The task is to find the biaxial strain in the (001) plane that brings the strain normal to the plane of Cr2Tl (I4/mmm) to -2.3 %. A deviation of up to 0.5 % is accepted. We use PBEsol in the unnamed code. Only the settings -3, -1.5, +1.5 and +3 % are available for runs.

A first run at -3 % gives 5.4 %. The value so far is too high. It is known that a crystal that is stretched in a plane usually gets thinner across it. The next run therefore used -1.5 % and gave 2.7 %. The last two runs suggest, on a straight line, about +1.3 %. So the next run is at +1.5 %, the nearest setting. It gives -2.1 %. This matches the target within the tolerance, so the search ends after three runs.